## Search among crystals that contain sulfur for a given mean nearest-neighbour distance

One candidate at a time, HSE06 calculations in the unnamed plane-wave code are used to find which of 10 crystals that contain sulfur reaches a mean nearest-neighbour distance of 2.4279 Å, to within 0.0200 Å.

The mean atomic mass, already known, is listed for each candidate:

| candidate | mean atomic mass (u) |
|---|---|
| CdPbS2 (P4/mmm) | 95.9 |
| ZnS (R3m) | 48.7 |
| Zn3Be2SeS4 (I-4m2) | 42.1 |
| Cu3AsSe3S (R3m) | 66.8 |
| CdPb5S6 (C2/m) | 111.7 |
| In2Cu2Se3S (C2) | 78.2 |
| Cu3AsSe2S2 (Cmm2) | 61.0 |
| ZrS2 (Fd-3m) | 51.8 |
| CaCu2S2 (P-3m1) | 46.3 |
| MgZnS2 (P3m1) | 38.5 |

The selection was guided by earlier results for crystals that contain sulfur, according to which those with a higher mean atomic mass mostly have a larger mean nearest-neighbour distance. Starting with Cu3AsSe2S2, a mean nearest-neighbour distance of 2.3016 Å is obtained. Below target, hence a candidate with a higher mean atomic mass: In2Cu2Se3S (mean atomic mass 78.2 u) gives 2.4171 Å. This crystal is the one sought, and the search ends here.